The question is at which biaxial strain in the (111) plane the density of K2NaAlF6 (Fm-3m) reaches 2.844 g/cm³, within 0.004 g/cm³. I answered it with PBE calculations in Quantum ESPRESSO. The settings available to me are -0.75, 0, +0.75 and +1.5 %, and nothing in between.

The first run, at −0.75 %, gives 2.873 g/cm³. Right now the value is too high. Since stretching a crystal usually lowers its density, I moved to 0 %. The value there is 2.845 g/cm³. That is close enough to the target of 2.844 g/cm³, and I stopped there.